Strain along [100] under uniaxial stress and the volume per atom of AlGa2As3 (I-4m2)

The runs below seek the strain along [100] under uniaxial stress at which AlGa2As3 (I-4m2) has a volume per atom of 23.316 Å³, within 0.020 Å³. All of them were carried out with GFN1-xTB in tblite. Because runs are possible only at 0, +0.75, +1.5 and +2.25 %, any setting outside this list lies beyond what the data set can address.

The initial run is made at 0 % and gives 23.215 Å³. The value so far was too low, and since stretching a crystal usually gives it more volume, the search moved to +1.5 %, which gave 23.364 Å³. Drawing a straight line through the two most recent results puts the target at about +1.02 %. The closest setting that can be used is +0.75 %, which gives 23.288 Å³. No setting met the tolerance. +0.75 % and +1.5 % are neighbouring settings whose results lie on either side of the target of 23.316 Å³, but neither comes close enough. The closer of the two is +0.75 %, with 23.288 Å³, and a straight line between the two results reaches the target at about +1.03 %.